The question here is which of 13 crystals of two elements has a Drude plasma energy of 6.819 eV, within 0.200 eV. The Drude plasma energy was calculated with PBE in FLEUR, for one candidate at a time. We did not relax the structures again. They had already been relaxed with PBEsol.

For each candidate, the Fermi velocity is already known from earlier calculations, as listed below.

```
candidate	mean Fermi velocity (×10⁵ m/s)
GaAg (WC type)	11.7
NiH (rock salt)	4.3
TiH2 (I4/mmm)	2.5
CdPd (WC type)	7.9
TiH2 (fluorite)	1.9
CaTl (CsCl type)	9.1
NbC (rock salt)	8.2
TaNb (CsCl type)	5.4
NbIr (P4/mmm)	6.2
HfN (rock salt)	11.0
LuS (rock salt)	9.5
NbMo (CsCl type)	8.6
HfH2 (I4/mmm)	5.0
```

The choice is guided by earlier results for crystals of two elements: those with a higher Fermi velocity mostly also have a higher Drude plasma energy.

The search begins with TiH2 (I4/mmm). Its Drude plasma energy is 3.192 eV.

This is below the target, so we turned to CdPd, whose Fermi velocity of 7.9 ×10⁵ m/s is higher. Its result is 6.698 eV.

That matches the target of 6.819 eV, so this is the crystal sought, found after two runs.